Using PET-OMat-S in UPET, we search for the biaxial strain in the (001) plane that gives Na3BiO4 (Cmmm) a volume per atom of 13.42 Å³, within a tolerance of 0.03 Å³. Only the settings -2.4, -1.6, -0.8 and 0 % can actually be computed here.

Starting at 0 %, we obtain 13.58 Å³. The current value is too high. From physics, stretching a crystal usually gives it more volume, so the search moves on to -0.8 %. The result is 13.40 Å³. That meets the target, so we stop after two runs. If we interpolate between the runs, the value hits 13.42 Å³ exactly at roughly -0.711 %.